At what biaxial strain in the (0001) plane is the in-plane stress of In2BiSb (R3m) 1.2 GPa, to within 0.1 GPa? We find out with PBEsol calculations in VASP 6.6.1. Runs are possible only at -1.6, -0.8, +0.8 and +1.6 %.

The first run, at -1.6 %, gives -1.3 GPa. The current result is too low. It is known that more stretching needs more tensile stress. This points to +0.8 %, which gives 0.6 GPa. By a straight line through the two latest runs, the target falls at about +1.56 %. The closest setting, +1.6 %, yields 1.1 GPa. The result is close enough to the target of 1.2 GPa. The search stops here.